At which pressure does the mean nearest-neighbour distance of LiNbO2 (P6_3/mmc) come to 2.04 Å, within 0.01 Å? We answer this with calculations using PET-MAD-S 1.6 in UPET 0.3.1. Runs are possible only at 0, 4, 8 and 16 GPa, and the search therefore stays within this set.

We begin with a run at 8 GPa. It gives 2.07 Å. So far the value is too high. We know that pressure usually brings the atoms closer together. The next run therefore uses 16 GPa and returns 2.04 Å. With 2.04 Å at 16 GPa, we reach the target of 2.04 Å. We stop after two runs.